Target: a lattice parameter a of 7.9127 Å, within 0.0400 Å, among 13 crystals of space group Fm-3m that contain oxygen. Candidates are run one by one with PBE in ABINIT 10.8.3. Each candidate's mean atomic mass is known beforehand, as listed below.

| candidate | mean atomic mass (u) |
|---|---|
| ScTaPb2O6 | 73.63 |
| BaCaTi2O6 | 36.91 |
| V2CdO6 | 34.48 |
| ScPb2SbO6 | 67.71 |
| Ba2HfTiO6 | 59.70 |
| TiSnPb2O6 | 67.70 |
| CaV2O6 | 26.44 |
| ZrNbPb2O6 | 69.45 |
| ZrTiPb2O6 | 64.95 |
| ZrSnPb2O6 | 72.03 |
| Ca6ZrO8 | 30.65 |
| Ba2SnPbO6 | 69.66 |
| Mg2HfTiO6 | 37.10 |

The choice is guided by earlier results for crystals of space group Fm-3m that contain oxygen: where the mean atomic mass is higher, the lattice parameter a is mostly larger as well. For Ba2SnPbO6, the first candidate, the result is 8.5106 Å. Above the target. A lower mean atomic mass is tried with Ba2HfTiO6 (59.70 u), which gives 8.2150 Å. Too high, so next is Mg2HfTiO6, with its lower mean atomic mass (37.10 u). It comes out at 7.9032 Å. This is the crystal that was sought, and the search ends.